# ZrHfO4 (P4/mmm): pressure required for a given lattice parameter c

Calculations with PBEsol in VASP are used to find the pressure at which the lattice parameter c of ZrHfO4 (P4/mmm) equals 4.9866 Å to within 0.0040 Å. Calculations are restricted to the settings 0, 5, 10 and 15 GPa.

The first run, at 0 GPa, gives 5.0443 Å.

The result so far is too high, and pressure usually shortens the lattice parameters. On that basis the search continues with 10 GPa, which returns 4.9852 Å. This agrees with the target within tolerance, which ends the search.